## Selecting from crystals of space group C2/m a crystal of given density

There are 10 crystals of space group C2/m to choose from, and the aim is a density of 6.608 g/cm³, within 0.100 g/cm³. Each candidate's density is computed separately at the PW91 level in SIESTA 5.4.2.

Each candidate's mean atomic mass is known from the outset and appears in the table that follows.

```
candidate   mean atomic mass (u)
Al2NiRh                     53.9
Li2Al3AgO6                  24.9
Cu3AuSn4                   107.8
Ba2LaSbO6                   63.1
Zr4ZnPt                    104.2
Ge8Se5S3                    67.0
Pb8Se5S3                   134.3
Sn8Se5S3                    90.0
ZrHfV4N6                    46.5
Pb6Se5S                    139.2
```

In earlier results for crystals of space group C2/m, the mean atomic masses and densities have mostly risen together, a higher mean atomic mass usually meaning a higher density. The selection follows this pattern.

1. First in line is Pb8Se5S3, with a calculated density of 7.605 g/cm³.
2. The value lies above the target, and Cu3AuSn4, whose mean atomic mass of 107.8 u is lower, is tried next. The result is 8.771 g/cm³.
3. The calculation for Cu3AuSn4 runs counter to the rule of thumb and takes the result further from the target. Clearly, the mean atomic mass is not the whole story, and the search continues. Being too high, the result points towards a lower mean atomic mass. The choice falls on Al2NiRh (53.9 u), which gives 6.600 g/cm³.

This is the crystal that was sought, and the search ends after three runs.